Pressure as a means of setting the density of Ga3AsP2 (P3m1)

We seek the pressure at which the density of Ga3AsP2 (P3m1) equals 4.68 g/cm³ to within 0.02 g/cm³. The calculations use PET-MAD-S 1.6 as implemented in UPET 0.3.1. Runs are limited to 0, 2, 4, 6 and 8 GPa, and no intermediate settings are available.

A first calculation is made at 0 GPa and gives 4.55 g/cm³. Physically, pressure raises the density. As the value so far is too low, the next run was made with 2 GPa, which yields 4.67 g/cm³. This lies within the tolerance, and the search is complete after two runs in total.